The question was which of 8 crystals that contain iodine had a band gap of 1.569 eV, within 0.070 eV. We calculated the band gap one candidate at a time, with PBE+D3 in ABINIT. A prior relaxation with PBE+D3(BJ) supplied the crystal structures. The table below lists the known mean atomic mass of each candidate.

| candidate | structure | mean atomic mass (u) |
|---|---|---|
| Bi2IBrO2 | P4mm | 109 |
| BiSbI6 | R3 | 137 |
| In2IBrO2 | P4mm | 78 |
| PbI2 | R-3m | 154 |
| CdI2 | P-3m1 | 122 |
| As2IBrO2 | P4mm | 65 |
| Ag4I2BrCl | I4mm | 100 |
| Sb2IBrO2 | P4mm | 80 |

We relied on a trend seen in crystals that contain iodine. Where the mean atomic mass was higher, the band gap was mostly larger too. The next candidate was picked on that basis. The search began with As2IBrO2, which gave 0.387 eV. The value fell short, so we moved to a higher mean atomic mass. Bi2IBrO2, at 109 u, gave 1.585 eV. That result lay within the tolerance. This was the crystal looked for, found after two runs.